Screening crystals of space group Cm for a given effective electron mass

Among 11 crystals of space group Cm, one with an effective electron mass of 0.224 mₑ, within 0.010 mₑ, is sought. Calculations use PBEsol in VASP, for one candidate at a time. The table below gives the band gap of every candidate. These values come from earlier calculations.

| candidate | band gap (eV) |
|---|---|
| AlGaIn3AsP4 | 0.8 |
| BePb4SeS4 | 0.7 |
| Lu2HfSiO7 | 4.3 |
| Mg2AlGa3O8 | 2.8 |
| LaLu3Y2O9 | 3.7 |
| ScAl2GaN4 | 3.0 |
| Si13Ge | 0.4 |
| AlGa2BAs4 | 0.5 |
| Al3GaGeSb2Te | 0.6 |
| Zn4Be2Te3Se3 | 1.3 |
| ScAl2GaIn2N6 | 1.6 |

Among crystals of space group Cm, earlier results link a larger band gap to a larger effective electron mass in most cases. This guides the search. Al3GaGeSb2Te is calculated first. It gives 0.143 mₑ. Since the result is too low, Zn4Be2Te3Se3 comes next. Its band gap of 1.3 eV is larger. The calculation gives 0.152 mₑ. Too low. The next candidate should have a larger band gap. Mg2AlGa3O8, at 2.8 eV, gives 0.276 mₑ. The result is too high. We turn to a smaller band gap and choose ScAl2GaIn2N6 (1.6 eV). It yields 0.220 mₑ. The crystal matches the target within the tolerance. The search ends.